To find a crystal among 11 crystals of space group Pm with a Young's modulus of 171 GPa (within 6 GPa), candidates were calculated one after another at the PET-MAD-S 1.6 level using UPET.

For each candidate, the table below gives the volume per atom obtained in earlier calculations.

```
candidate     volume per atom (Å³)
Si2Ge3SnN8                  12.268
Pd4Si3Ge                    15.105
Al2Ga2SbAsP2                23.102
Si10GeSn                    21.409
ZrHfCN                      12.357
GaIn3N4                     14.425
MgHg3SeS3                   26.142
ZnCd3TeSeS2                 26.902
Ga6Sb3As2P                  25.295
InCuAg5Sn                   17.834
Si4GeSn3                    25.803
```

In earlier results for crystals of space group Pm, crystals with a larger volume per atom mostly had a lower Young's modulus, which guides the selection here.

1. For the first candidate, ZrHfCN, the calculation gives 383 GPa.
2. As the result is too high, Ga6Sb3As2P was taken next because of its larger volume per atom, 25.295 Å³, and it gives 89 GPa.
3. On a linear estimate, the target should be met at a volume per atom near 21.686 Å³. Si10GeSn, with a volume per atom of 21.409 Å³, is the nearest of the remaining crystals and gives 124 GPa.
4. On a linear estimate from the two most recent results, the target corresponds to a volume per atom near 16.191 Å³. The closest remaining candidate is Pd4Si3Ge, at 15.105 Å³. Its result is 158 GPa.
5. Being too low, this led us to a candidate with a smaller volume per atom, namely GaIn3N4 (14.425 Å³), for which the calculation gives 169 GPa.

This crystal is therefore the one that was looked for, and the search ends after five runs.